# Adjustment of pressure to meet a volume per atom specification for Al2CuSnS5 (P3m1)

The task is to locate the pressure at which Al2CuSnS5 (P3m1) reaches a volume per atom of 16.50 Å³, with a tolerance of 0.09 Å³. Calculations were done with rev-vdW-DF2 in VASP 6.6.1. Only the following settings can be checked: 0, 2, 4 and 8 GPa.

Starting at 2 GPa yields 17.78 Å³. At this stage the value is too high. Given that pressure lowers the volume per atom, 4 GPa is the setting to try. It returns 17.30 Å³. On a linear estimate the target lies at about 7.3 GPa. Running at the nearest available setting, 8 GPa, yields 16.54 Å³. Since this is within tolerance, the search ends after three runs.

All runs described above are listed below in the order they were made.

```
pressure (GPa)  volume per atom (Å³)
2                              17.78
4                              17.30
8                              16.54
```